# How we picked a crystal by its ionisation energy from single layers

The search ran over 10 single layers, looking for an ionisation energy of 7.02 eV within 0.07 eV. Candidates were calculated one after another with HSE06 in VASP. The structures we used had already been relaxed with PBE, a different method from the one used here.

Earlier calculations had already given us the band gap of all the candidates. They are listed here.

<table>
<tr><th>candidate</th><th>band gap (eV)</th></tr>
<tr><td>ZnHgCl4</td><td>3.798</td></tr>
<tr><td>PbCl2</td><td>4.066</td></tr>
<tr><td>AgPb4ClO4</td><td>3.849</td></tr>
<tr><td>Zr4Se7S</td><td>1.219</td></tr>
<tr><td>GeSnSe4</td><td>0.891</td></tr>
<tr><td>SiS2</td><td>4.611</td></tr>
<tr><td>InGeBiSe4</td><td>1.184</td></tr>
<tr><td>HfBrN</td><td>3.194</td></tr>
<tr><td>ZrBrN</td><td>2.889</td></tr>
<tr><td>LiAlBr4</td><td>4.366</td></tr>
</table>

Among single layers, earlier results showed a larger band gap mostly going with a higher ionisation energy, and that guided which candidate we picked.

1. We picked ZnHgCl4 to start with, and it came out at 8.40 eV.
2. With the result above the target, we chose Zr4Se7S, which had a smaller band gap at 1.219 eV, and got 6.19 eV.
3. Since the result was below the target, we moved to a larger band gap and took ZrBrN (2.889 eV), which gave 7.16 eV.

The search came up empty. What we had computed, together with the rule behind the search, put the wanted band gap between 1.219 eV and 2.889 eV. When we went through the candidates not yet tried, none of them had a band gap in that interval. Our closest result was 7.16 eV, for ZrBrN.